Search among crystals that contain sulfur for a wanted Young's modulus

Here the question is which of 13 crystals that contain sulfur reaches a Young's modulus of 50.4 GPa within 2.0 GPa, answered by calculating one candidate at a time with PET-OMat-S in UPET. Each candidate's volume per atom has been obtained in earlier calculations. The values are summarised in the following table.

```json
[
  {"candidate": "Zr7HfS4", "structure": "Cm", "volume per atom (Å³)": 20.25},
  {"candidate": "Cd5PbS6", "structure": "Cm", "volume per atom (Å³)": 27.66},
  {"candidate": "MgCd3S4", "structure": "P-43m", "volume per atom (Å³)": 25.35},
  {"candidate": "Ag2As2Te2SeS3", "structure": "Cm", "volume per atom (Å³)": 28.24},
  {"candidate": "Zn4Hg2SeS5", "structure": "P3m1", "volume per atom (Å³)": 22.85},
  {"candidate": "LiNiSeS", "structure": "P3m1", "volume per atom (Å³)": 15.62},
  {"candidate": "Mg2ZrHfS6", "structure": "R3", "volume per atom (Å³)": 21.19},
  {"candidate": "MgHgS2", "structure": "R3m", "volume per atom (Å³)": 24.95},
  {"candidate": "Mg3CdSe2S2", "structure": "Cmm2", "volume per atom (Å³)": 25.68},
  {"candidate": "HfZnCu2S4", "structure": "I-4", "volume per atom (Å³)": 20.11},
  {"candidate": "Cd5PbS6", "structure": "C2/m", "volume per atom (Å³)": 21.89},
  {"candidate": "CuInS2", "structure": "P-4m2", "volume per atom (Å³)": 21.73},
  {"candidate": "CaY2SnS6", "structure": "P-6m2", "volume per atom (Å³)": 26.05}
]
```

Since, for crystals that contain sulfur, a larger volume per atom has mostly been found together with a lower Young's modulus, this trend served as a guide for the choice.

Calculation starts with Zn4Hg2SeS5, which gives 59.7 GPa. The value lies above the target. The search therefore moves to MgCd3S4, whose volume per atom of 25.35 Å³ is larger, and obtains 49.5 GPa. Hence this crystal is the one being looked for, and no further candidates need to be examined.